The aim of this part of the work was to locate the biaxial strain in the (001) plane for which the in-plane stress of Ag3As (Pmm2) equals -2.21 GPa within a tolerance of 0.20 GPa. The calculations were carried out with PET-MAD-S 1.6 in UPET. Since runs are possible only at -2, -1, +1 and +2 %, the answer is restricted to these values.

At +1 %, the initial run gives 1.10 GPa.
It is known that more stretching needs more tensile stress. As the current result was too high, this pointed to -2 % as the next setting, and the run there gave -2.19 GPa.
The result is thus within the tolerance, and the search concluded after two runs in total.